Finding the biaxial strain in the (0001) plane that gives Co2Ni3Cu2 (R3m) a target density

At which biaxial strain in the (0001) plane does the density of Co2Ni3Cu2 (R3m) come to 9.18 g/cm³, within 0.02 g/cm³? To answer this, MACE-MPA-0 calculations are run in MACE at several settings. The set of settings for which runs can be carried out is fixed to -3, -2, -1 and 0 %.

Starting at 0 %, the calculation returns 8.93 g/cm³. The current result is too low. Since stretching a crystal usually lowers its density, the next setting is chosen on the side that corrects this, which is −1 %. It gives 9.06 g/cm³. From the last two runs, a linear estimate puts the target at about −1.9 %. The run is made at −2 %, the nearest available setting, and gives 9.19 g/cm³. That is close enough to the target of 9.18 g/cm³, and the search stops after three runs.